# Control of lattice thermal conductivity at 300 K in LiZnP (half-Heusler) by pressure

Calculations with PET-OMat-S in UPET are used to find the pressure that brings the lattice thermal conductivity at 300 K of LiZnP (half-Heusler) to 19.59 W/(m K) within 1.00 W/(m K). Calculations are available only at the following settings: 0, 4, 8 and 12 GPa.

The first run, at 12 GPa, gives 28.54 W/(m K).

With the first run at the limit of the range giving too high a value, the remaining settings all lie on one side of it. Of these, 8 GPa is taken next. The result is 19.59 W/(m K).

This satisfies the tolerance, and the search is concluded.